**Which of the crystals that contain selenium has the wanted refractive index**

Here the question is which of 12 crystals that contain selenium gives a refractive index of 2.798. A deviation of 0.030 is allowed. The refractive index is calculated candidate by candidate, using PBEsol in VASP.

The band gap of every candidate is known from earlier calculations. Here they are.

```
candidate      structure  band gap (eV)
Li2Se       antifluorite          2.808
NaPTeSe              R3m          0.646
Cs2HgSe          Heusler          1.661
Li8Se3O            Pm-3m          2.332
Mg5Se4S             Immm          1.778
Be2TeSe            P-4m2          1.699
BeSe         zinc blende          2.459
Ga2Se2S             Imm2          1.253
Ca2SeO            P4/mmm          1.949
Sr2PtSeO6           C2/m          2.001
AlAgSeS       I2_12_12_1          1.482
Mg3HgSe2S2          Cmm2          1.466
```

The choice is guided by earlier results. In crystals that contain selenium, the band gap and the refractive index mostly move in opposite directions. A larger band gap points to a lower refractive index.

First comes Sr2PtSeO6. Its result is 2.023.

The result is below the target. A crystal with a smaller band gap is needed. Ga2Se2S has a band gap of 1.253 eV, and it gives 2.737.

Too low. The next candidate needs a smaller band gap. That is NaPTeSe, at 0.646 eV. Its result is 4.430.

Consider where the search now stands. Judging by the results and the search rule, the wanted band gap lies between 0.646 eV and 1.253 eV. Every candidate still untried falls outside this interval. The best result so far is that of Ga2Se2S. It reached 2.737. The search therefore closes without a match.